The in-plane stress of AlCu2Ag2 (R3m) as a function of biaxial strain in the (0001) plane

The aim is to find the biaxial strain in the (0001) plane that brings the in-plane stress of AlCu2Ag2 (R3m) to −2.1 GPa, to within 0.4 GPa. Calculations use PBEsol in VASP. We can run at -1.6, -0.8, +0.8 and +1.6 % only.

Starting at +0.8 %, the calculation yields 1.7 GPa. Next comes −0.8 %, chosen because more stretching needs more tensile stress and the value so far is too high. This run gives −1.9 GPa. This lies within the tolerance of the target, so the search ends after two runs.